To find a crystal with a density of 7.93 g/cm³, within 0.20 g/cm³, among 11 crystals that contain zirconium, the candidates are calculated successively with PBE in GPAW. Each candidate is listed below with its mean atomic mass, which does not need to be calculated.

```
candidate,structure,mean atomic mass (u)
ZrTi2PbS6,P4/mmm,59
ZrTiGe2,Amm2,71
ZrCoSb,half-Heusler,91
ZrMoSe8,P422,82
BaCaZr2O6,P4/mmm,46
ZrNb2C3,P-3m1,52
ZrWGe4,P2,94
ZrHfNbN3,P-3m1,67
ZrHf3C4,Pm-3m,84
ZrTaSiC,P4/mmm,78
Sc3ZrGaIn,P3m1,68
```

For crystals that contain zirconium, earlier results suggest that a higher mean atomic mass usually accompanies a higher density, and the candidates are chosen with this in mind.

For Sc3ZrGaIn, the first candidate, the calculation yields 5.25 g/cm³.

To raise the result, the search moves to a higher mean atomic mass, selecting ZrCoSb (91 u). The value obtained is 8.00 g/cm³.

Accordingly, this is the crystal that was looked for, and no further candidates need be examined.